## Finding the pressure that gives ScAl3N4 (Pm-3m) a target static permittivity

Our aim is a static permittivity of 32.42 for ScAl3N4 (Pm-3m), within 0.40. The setting to vary is the pressure, and each run is a PBE calculation in VASP. Runs can be done at 0, 4, 8 and 12 GPa, but not at any setting in between or beyond.

We start at 0 GPa and get 38.83.

The value from the first run, taken at one end of the settings, is too high. Settings on one side are all that is left to try. Next comes 8 GPa, giving 32.28. This result is close enough, so no further runs are needed.